Finding a crystal with a given interlayer binding energy among sheets that contain tellurium

The search covers 9 sheets that contain tellurium, with the goal of an interlayer binding energy of 0.586 J/m² within 0.010 J/m². One candidate at a time is calculated with PBE+D3(BJ), run in GPAW.

Earlier calculations provide the layer spacing for every candidate. These values are collected in the following table.

| candidate | form | layer spacing (Å) |
|---|---|---|
| VTe2 | turned 180°, Te over Te | 7.3755 |
| Bi2Te2Se | parallel, Te over Bi | 10.2770 |
| MoTe2 | turned 180°, Te over Mo | 6.8356 |
| BiSbTeSe2 | parallel, Se over Sb | 10.0192 |
| Tl2GePbTe2 | parallel, Te over Tl | 12.2749 |
| TiTe2 | parallel, Te over Ti | 6.7631 |
| B2TeS2 | parallel, S over S | 10.0066 |
| Al2TeSe | turned 180°, Se over Te | 8.9940 |
| InSbTeSe2 | parallel, Te over Se | 10.3739 |

The search is guided by a trend seen in earlier results for sheets that contain tellurium, where a larger layer spacing mostly comes with a lower interlayer binding energy.

1. For Al2TeSe, the first candidate, the result is 0.185 J/m².
2. To raise the value toward the target, we move to a smaller layer spacing with MoTe2, whose layer spacing is 6.8356 Å. Its result is 0.597 J/m².
3. Since the last result is too high, VTe2 is chosen next for its larger layer spacing of 7.3755 Å. The calculation gives 0.370 J/m².

In total the search used three runs. By the results obtained and the rule that steered the choice of candidates, the crystal being sought should have a layer spacing somewhere between 6.8356 Å and 7.3755 Å. Since none of the remaining candidates lies in this range, the search ends without finding one. Among the results, MoTe2 came closest with 0.597 J/m².